The question is which biaxial strain in the (001) plane gives AlGa2In2As5 (Imm2) a mean nearest-neighbour distance of 2.5113 Å, with a tolerance of 0.0020 Å. Runs with PBEsol in VASP settle it. The setting must come from the list 0, +1.2, +2.4 and +3.6 %, as these are the only values at which a run is possible.

We begin at 0 % and obtain 2.4999 Å. So far the value is too low. Given that stretching a crystal usually moves its atoms apart, the search turns to +1.2 %, where the calculation yields 2.5105 Å. This meets the target 2.5113 Å within the tolerance and ends the search after two runs.